Among 12 crystals of space group I4/mmm, a maximum zone-centre phonon frequency without LO shift of 907 cm⁻¹, within 30 cm⁻¹, is sought. Each candidate is calculated in turn with r2SCAN in the unnamed plane-wave code. For each candidate, the mean nearest-neighbour distance from earlier calculations is:

| candidate | mean nearest-neighbour distance (Å) |
|---|---|
| CoAuSn | 2.6552 |
| Ge2BC2 | 1.6476 |
| HfTi2C3 | 2.1490 |
| Au3Pd | 2.8585 |
| Al2Os | 2.6037 |
| ThRu2Ge2 | 2.6110 |
| TiGe3 | 2.6966 |
| BaO2 | 1.8832 |
| NiCu2Pt | 2.5774 |
| NiPdSn | 2.6632 |
| YNi2P2 | 2.4007 |
| CaPd2P2 | 2.4791 |

Among crystals of space group I4/mmm, those with a larger mean nearest-neighbour distance have mostly had a lower maximum zone-centre phonon frequency without LO shift in earlier results, and the search uses this.

1. For TiGe3, the first candidate, the maximum zone-centre phonon frequency without LO shift is 214 cm⁻¹.
2. The value lies below the target, so HfTi2C3 is chosen for its smaller mean nearest-neighbour distance, 2.1490 Å. It yields 686 cm⁻¹.
3. Drawing a straight line through the two most recent results points to a mean nearest-neighbour distance of roughly 1.8926 Å. Among the candidates left, BaO2 lies closest, at 1.8832 Å, and its calculation returned 909 cm⁻¹.

This meets the target within the tolerance, so the search ends here with this crystal.